Finding the strain along [001] under uniaxial stress that gives V2W3 (C2/m) a chosen mean nearest-neighbour distance

We want to find the strain along [001] under uniaxial stress at which V2W3 (C2/m) has a mean nearest-neighbour distance of 2.6030 Å, give or take 0.0006 Å. To get there we run PBEsol calculations in SIESTA. The settings we can run are 0, +1.2, +2.4 and +3.6 %, and those are the only ones available to us.

At 0 %, our first calculation comes out at 2.6113 Å. Since the first run sat at one end of the range and its value was already too high, there is only one direction left to go. So we move to +2.4 %, which gives 2.6028 Å. This is close enough to 2.6030 Å, and we can stop after two runs.